The search is for a crystal among 12 crystals that contain zinc whose elastic constant C33 is 200 GPa within 4 GPa. Calculations with PET-OMat-S in UPET are done for one candidate at a time.

The following table lists the previously calculated mean nearest-neighbour distance of each candidate.

| candidate | mean nearest-neighbour distance (Å) |
|---|---|
| ZnBeTeSe (P3m1) | 2.3594 |
| Zn5CoO6 (P3m1) | 2.0028 |
| ZnRuP2 (R3m) | 2.2756 |
| ZnFeTe2 (P-3m1) | 2.6519 |
| LaZnAuAs2 (P3m1) | 2.6883 |
| CaZnGeSe3 (P-6) | 2.6903 |
| Na2Zn2SeC (P4mm) | 2.4662 |
| ZnCd3Te3Se (R3m) | 2.7310 |
| Zn2Hg6Te6SeS (R3m) | 2.6486 |
| ZnPb2TeSe2 (P-3m1) | 2.9712 |
| Zn4TeSeS2 (P-4m2) | 2.4375 |
| Zn4Be4SeS7 (P3m1) | 2.2029 |

Among crystals that contain zinc, elastic constant C33 mostly falls as mean nearest-neighbour distance rises according to earlier results. This trend was used to pick the next candidate. The search begins with ZnFeTe2. Its elastic constant C33 comes out as 93 GPa. As the result is below the target, Zn5CoO6 was chosen next for its smaller mean nearest-neighbour distance (2.0028 Å). This gives 198 GPa. The search therefore stops here, since this is the crystal that was sought.